The volume per atom of Ca3Cu2Cl2O4 (I4/mmm) as the biaxial strain in the (001) plane is varied

Using MACE and MACE-MPA-0, we look for the biaxial strain in the (001) plane at which the calculated volume per atom of Ca3Cu2Cl2O4 (I4/mmm) equals 14.857 Å³, allowing a deviation of 0.010 Å³. The set of possible settings is fixed: runs can be made at -1, -0.5, 0, +0.5 and +1 %, but not at any other value.

A first run at 0 % gives a value of 14.967 Å³. Our current result is too high, and we know that stretching a crystal usually gives it more volume. This tells us which side of the range to search, and the next run, with -0.5 %, gives 14.903 Å³. The linear estimate based on the last two runs is about -0.86 %. Since -1 % is the nearest setting we have, we run there and find 14.861 Å³. The result is within the accepted tolerance, so we can stop.

The table below lists every run described above, in the order in which it was carried out.

```
strain (%)	volume per atom (Å³)
0	14.967
-0.5	14.903
-1	14.861
```